## Selecting crystals of space group Cm that contain oxygen by their mean nearest-neighbour distance

We sought the crystal among 13 crystals of space group Cm that contain oxygen whose mean nearest-neighbour distance is 1.874 Å, within 0.020 Å. The mean nearest-neighbour distance was calculated for one candidate at a time with MACE-MPA-0 in MACE 0.3.16.

The candidates and their known mean atomic mass are listed below.

| candidate | mean atomic mass (u) |
|---|---|
| CsKH4SO5 | 24.0 |
| Mg2Zn2SiGeO8 | 29.1 |
| Zn2CdTe2O | 85.7 |
| Y2ZrSiO7 | 37.2 |
| ScAl3O6 | 22.2 |
| Lu3AlO6 | 64.8 |
| Ce2TaPO8 | 51.7 |
| MgCdCuO3 | 41.4 |
| BiSb3PClO4 | 70.5 |
| Mg2ZnCd2CuO6 | 41.5 |
| MgGa2In2CdO8 | 45.3 |
| MgCdSn2O6 | 47.0 |
| NbVO5 | 32.0 |

Earlier results for crystals of space group Cm that contain oxygen show that those with a higher mean atomic mass mostly have a larger mean nearest-neighbour distance. This trend guides the choice of candidates.

1. For the first candidate, MgCdCuO3, the mean nearest-neighbour distance came out as 2.010 Å.
2. Since the value was above the target, we chose a crystal with a lower mean atomic mass. The choice was Mg2Zn2SiGeO8, at 29.1 u, which gave 1.827 Å.
3. The last two results define a straight line that reaches the target at a mean atomic mass of about 32.3 u. The nearest remaining candidate, NbVO5 with 32.0 u, gave 1.800 Å.
4. With NbVO5, the result moved away from the target. This shows that the mean atomic mass is not the whole story. With the result below the target, we turned to Y2ZrSiO7, whose mean atomic mass of 37.2 u is higher. It yielded 1.875 Å.

It is therefore the crystal that was looked for. The search required four runs.